This part looks for the thickness of a film with (100) faces that gives GeO2 (rutile) a minimum direct gap of 2.66 eV, within 0.04 eV. All runs use PBE+D3(BJ) in Quantum ESPRESSO 7.5. The crystal structures used here had been relaxed beforehand with PBE. The workflow supports runs at 4.5, 6.7, 9 and 11.2 Å and at no other settings.

We start at 6.7 Å, which gives 2.21 eV. That is too low, and one run does not tell us which way to go, so we try a second run at 9 Å. It gives 1.97 eV. The last step went the wrong way, so we go to the other side, to 4.5 Å. That gives 2.63 eV. This meets the target of 2.66 eV within the tolerance, so no further runs are needed.